# Target longitudinal speed of sound: a search among crystals that contain silicon

Candidates: 11 crystals that contain silicon. Wanted: a longitudinal speed of sound of 5.2 km/s, tolerance 0.2 km/s. The longitudinal speed of sound is computed candidate by candidate with PET-OMAD-S in UPET 0.3.1.

Known mean nearest-neighbour distances from earlier calculations, listed by candidate:

```
candidate   structure  mean nearest-neighbour distance (Å)
Ti3MoSi2C6         C2                                 1.94
SiGe5N8           I-4                                 1.81
TiTa2WSi4        Pmm2                                 2.61
TaV4Si3        I4/mcm                                 2.45
FeSi        CsCl type                                 2.37
Si7PbC8         F-43m                                 1.91
Pd4Si3Ge           Pm                                 2.45
ZrMoSi4          Cmme                                 2.61
Si4Ge3C         P-43m                                 2.13
Si7PbC8           R3m                                 1.90
ScNbSi2Te8         Cm                                 2.69
```

Among crystals that contain silicon, a larger mean nearest-neighbour distance mostly goes with a lower longitudinal speed of sound. This is known from earlier results. The search uses it to pick candidates.

Starting candidate: Si7PbC8 (R3m), with 9.1 km/s. That is too high. Next comes a crystal with a larger mean nearest-neighbour distance: TiTa2WSi4, at 2.61 Å. It gives 5.1 km/s. This is the crystal that was looked for. The search ends here.